Calculations with CHGNet 0.3.0 in the chgnet package are used to find the strain along [100] under uniaxial stress that brings the transverse strain of TiO2 (P4_2/mnm) to −0.73 %, within 0.07 %. Calculations are available only at the following settings: -2, -1, +1 and +2 %.

At −1 %, the first run yields 0.35 %.
The value so far is too high. Since a crystal that is stretched in one direction usually shrinks across it, the next run uses +2 %, which gives −0.78 %.
The result meets the target of −0.73 % within the tolerance, so no further run is needed. The search took two runs.
Between the runs, an interpolated value of exactly −0.73 % lies at about +1.87 %.